Target volume per atom of TaNbO5 (Pmn2_1) and the corresponding strain along [001] under uniaxial stress

Calculations with PBE in VASP 6.6.1 were used to find the strain along [001] under uniaxial stress at which TaNbO5 (Pmn2_1) attains a volume per atom of 14.265 Å³, within 0.007 Å³. The settings available for the runs are limited to 0, +1, +2 and +3 %.

A first run was made at 0 % and gave 14.223 Å³.

The result up to this point was too low. This, together with the fact that stretching a crystal usually gives it more volume, led to +2 % being calculated next, and 14.313 Å³ was obtained.

By a linear estimate, the target is reached at about +0.9 %. The run at the nearest setting, +1 %, yielded 14.268 Å³.

This lies within the tolerance, and the search was ended after three runs.